We look among 12 films with (001) faces that contain nitrogen for one with a minimum direct gap of 3.4 eV, within 0.1 eV. Each candidate is calculated separately with PBEsol in VASP 6.6.1.

The mean nearest-neighbour distance of every candidate is already known from previous calculations. The values are collected here:

\begin{tabular}{lrrr}
\hline
candidate & crystal structure & film & mean nearest-neighbour distance (Å) \\
\hline
Sc2GaN3(001) & I4/mmm & 19.7 Å & 2.13 \\
GaAlN2(001) & – & 8 Å, Al at the surface & 2.03 \\
ScN(001) & rock salt & 4.5 Å & 2.12 \\
SiN2(001) & Pa-3 & 11.1 Å & 1.59 \\
Ta2VN5(001) & – & 10 Å, V at the surface & 1.91 \\
AlGaInN3(001) & P2\_1 & 4.9 Å & 1.87 \\
Sc2Al3N5(001) & – & 10 Å, Sc at the surface & 2.02 \\
AlN(001) & rock salt & 8.1 Å & 2.01 \\
Sc3Ga2N5(001) & C2/m & 19.7 Å & 2.07 \\
Sc2InN3(001) & Immm & 9.6 Å & 2.14 \\
SiGeN2O(001) & P2\_1 & 4.8 Å & 1.70 \\
Sc3Al2N5(001) & – & 11 Å, Al at the surface & 2.10 \\
\hline
\end{tabular}

In earlier work on films with (001) faces that contain nitrogen, crystals with a larger mean nearest-neighbour distance mostly had a smaller minimum direct gap. We rely on this trend, within films with (001) faces that contain nitrogen, to pick the next candidate.

1. Starting with Sc3Al2N5(001), we find a minimum direct gap of 0.2 eV.
2. As the value falls short of the target, the next candidate is chosen with a smaller mean nearest-neighbour distance. This is SiN2(001) (1.59 Å), which yields 3.4 eV.

This crystal matches the target of 3.4 eV, and the search ends after two runs.